At what pressure does the density of Si7Ge (Pmm2) come to 2.78 g/cm³, within 0.01 g/cm³? Calculations with PET-OMat-S in UPET provide the answer. I could run the calculations only at the following settings: 0, 1, 2, 3 and 4 GPa.

The first run, at 0 GPa, gave 2.69 g/cm³.

The last result was too low, and because pressure raises the density, the following run used 1 GPa. It returned 2.72 g/cm³.

A linear estimate from the last two results puts the target near 3.0 GPa. I used the closest available setting, 3 GPa, which gave 2.78 g/cm³.

The result meets the target of 2.78 g/cm³ within the tolerance, which ended the search after three runs.